At which share of Pb replaced by Ge does the shear modulus of Mg2Pb (antifluorite) reach 26.58 GPa, within 0.50 GPa? Runs with PET-OMAD-S in UPET 0.3.1 answer this. Runs are restricted to 0, 25, 50, 75 and 100 %, and the search is confined to these settings.

The search begins at 50 %, with a result of 29.88 GPa.

Too high, but the direction is not yet clear from a single run. A second run at 0 % gives 25.30 GPa.

Drawing a straight line through the last two results puts the target near 14 %. The run at 25 %, the nearest setting, gives 26.67 GPa.

That result is within the tolerance, and the search stops after three runs.